The question addressed here is which biaxial strain in the (100) plane gives Al2Ru (Fddd) a maximum zone-centre phonon frequency without LO shift of 363.81 cm⁻¹, to within 1.00 cm⁻¹. Runs are carried out with MACE-MPA-0 in MACE 0.3.16. The available runs are restricted to -1, -0.5, 0, +0.5 and +1 %.

Starting at 0 % yields 376.78 cm⁻¹. The value is too high. With only one point there is no indication of direction, so a second run follows at -0.5 %, giving 383.85 cm⁻¹. A straight line through the last two runs reaches the target at about +0.92 %. The nearest available setting is +1 %, which gives 364.47 cm⁻¹. The target is reached to within tolerance, and the search ends.